### Target maximum atomic spin moment among crystals that contain antimony

Calculations with LDA in Quantum ESPRESSO are made one candidate at a time to find which of 11 crystals that contain antimony has a maximum atomic spin moment of 2.74 μB, within 0.10 μB. Prior to these calculations, the structures were relaxed with PBEsol.

The density of states near the Fermi level of each candidate is known from earlier calculations and is listed below.

```
candidate           DOS within 0.2 eV of the Fermi level (states/eV per atom)
MnPt2Sb (Heusler)                                                       0.601
Fe3SbO6 (R3)                                                            0.716
FeNiSbBr (P3m1)                                                         1.297
V2SbTe (P-6m2)                                                          0.915
MnCu2Sb (Heusler)                                                       0.505
MnNi2Sb (Heusler)                                                       0.555
Ba2VSbO6 (Fm-3m)                                                        0.601
La2CoCuSb4 (P-4m2)                                                      0.719
Cr2SbTe (P-6m2)                                                         0.693
Mn2Sb (P4/nmm)                                                          1.142
MnPd2Sb (Heusler)                                                       0.453
```

In earlier results for crystals that contain antimony, the maximum atomic spin moment is mostly smaller when the density of states near the Fermi level is higher. This relation is used to select the next candidate.

1. The calculation for MnPt2Sb, chosen first, gives a maximum atomic spin moment of 3.78 μB.
2. Since the value exceeds the target, a crystal with a higher density of states near the Fermi level is chosen next. This is V2SbTe, at 0.915 states/eV per atom, which gives 1.28 μB.
3. From a straight line through the last two results, the target corresponds to a density of states near the Fermi level of about 0.732 states/eV per atom. The nearest candidate left is La2CoCuSb4, with 0.719 states/eV per atom. It gives 0.54 μB.
4. Contrary to expectation, La2CoCuSb4 gave a result further from the target, so the density of states near the Fermi level is not the sole determinant. The search proceeds. With the result too low, the search turns to a lower density of states near the Fermi level. Cr2SbTe, with 0.693 states/eV per atom, gives 2.70 μB.

The result agrees with the target of 2.74 μB within the tolerance. The search ends with this crystal.